# Crystals that contain sulfur: selection by formation energy

The search covers 14 crystals that contain sulfur and seeks a formation energy of -0.664 eV/atom, within 0.070 eV/atom. Each step is one optB88-vdW calculation in SIESTA 5.4.2. Known beforehand is the mean atomic mass of every candidate:

| candidate | structure | mean atomic mass (u) |
|---|---|---|
| Ge2SeS | R-3m | 64.1 |
| ZnBeS2 | P3m1 | 34.6 |
| CdS | rock salt | 72.2 |
| YS | rock salt | 60.5 |
| Pt2Te2SeS | P3m1 | 126.1 |
| Hg7Se3S4 | R3m | 126.4 |
| Hf2TiNbS8 | Cmm2 | 62.9 |
| HfSnS4 | P2/m | 70.9 |
| ZnSnS2 | Imma | 62.1 |
| NbS2Cl2 | C2/m | 45.6 |
| TaMoS4 | R3m | 67.5 |
| PtSnS4 | P2/m | 73.7 |
| Rb2Pt3S4 | Fmmm | 98.3 |
| ScS | rock salt | 38.5 |

Guide: among crystals that contain sulfur, earlier results link a higher mean atomic mass with a higher formation energy in most cases. CdS is calculated first and gives -0.749 eV/atom. Since the value is too low, the next candidate has a higher mean atomic mass: PtSnS4, with 73.7 u. Result: -0.667 eV/atom. With this result the target -0.664 eV/atom is met, and this crystal is the answer.